This section determines the biaxial strain in the (010) plane at which W3Mo2 (C2/m) has a density of 15.8 g/cm³, within 0.1 g/cm³, using PBE in VASP 6.6.1. Only the following settings are available for the runs: -2, -1, 0, +1 and +2 %.

Starting at 0 %, the calculation yields 15.4 g/cm³.

So far the value is too low. Since stretching a crystal usually lowers its density, the next setting lies on the side that corrects this, and -1 % gives 15.6 g/cm³.

A straight line through the last two runs reaches the target at about -2.0 %. The nearest available setting is -2 %, which gives 15.8 g/cm³.

With this, the search is complete after three runs.